### What share of In replaced by Al gives GaIn3Te4 (I422) the lattice parameter c we want?

At which share of In replaced by Al does the lattice parameter c of GaIn3Te4 (I422) reach 7.05 Å, give or take 0.02 Å? Calculations with PBEsol in VASP can answer that. The choice is limited to the settings that can actually be calculated, namely 0, 33.3, 66.7 and 100 %.

A first calculation at 33.3 % yields 7.01 Å.

That is too low, and a single run does not show which way to go, so the next run is at 0 %. It gives 7.05 Å.

This meets the target of 7.05 Å within the tolerance, so no further runs are needed. In all, the search took two runs.